This page tracks a search: what biaxial strain in its plane brings the mean nearest-neighbour distance of GeSb2S4 (single layer) to 2.6405 Å, to within 0.0007 Å? The calculations use PBEsol in Quantum ESPRESSO 7.5. We pick the answer from -1, -0.5, 0, +0.5 and +1 %, because those are the only settings we can run.

We start at 0 % and get 2.6340 Å. So far the result is too low. We know that stretching a crystal usually moves its atoms apart, so the next run uses +1 % and gives 2.6404 Å. That is within the tolerance, so no further runs are needed.